For TaMoTe3S (P3m1), we search for the strain along [1-100] under uniaxial stress that yields a volume per atom of 25.24 Å³, allowing a deviation of 0.03 Å³. Each trial is a calculation with optB88-vdW in CP2K 2026.2. The settings available for the runs are limited to -3.6, -2.4, -1.2 and 0 %.

The search opens with a run at 0 %, and the result is 25.59 Å³.

The result up to this point is too high. It is known that stretching a crystal usually gives it more volume, so the setting has to be shifted accordingly, and with -1.2 % the calculation gives 25.42 Å³.

From the last two points, a straight line hits the target at about -2.5 %. Running at -2.4 %, as close as the settings allow, yields 25.25 Å³.

With this result inside the tolerance, the search stops, having taken three runs in total.